### Worked example: a target density among crystals that contain oxygen

Problem: 12 crystals that contain oxygen are candidates for a density of 5.909 g/cm³, within 0.200 g/cm³. We calculate them one by one with SCAN in VASP 6.6.1.

Known beforehand is the mean atomic mass of every candidate:

```
candidate                  mean atomic mass (u)
Li2SbAsO6 (R3)                             30.7
TiSiO4 (Cmmm)                              23.3
TaPbO3 (cubic perovskite)                  87.2
ZrO2 (Pbcn)                                41.1
LiAgO (half-Heusler)                       43.6
Ba2ScTaO6 (Pmm2)                           59.7
Sr2Li2Mg2O5 (P-3m1)                        28.9
HfSnO4 (Cc)                                60.2
CaHfPb2O6 (P4mm)                           72.9
ZrHfSO (P3m1)                              79.4
SnSiO4 (Pmn2_1)                            35.1
MgZn3O4 (Pmm2)                             35.6
```

Use the trend found earlier for crystals that contain oxygen: a higher mean atomic mass mostly means a higher density.

1. The search begins with CaHfPb2O6, giving 8.302 g/cm³.
2. Since the value is too high, LiAgO follows, its mean atomic mass being lower at 43.6 u. It yields 5.728 g/cm³.

The search ends here: this crystal is the one sought, after two runs.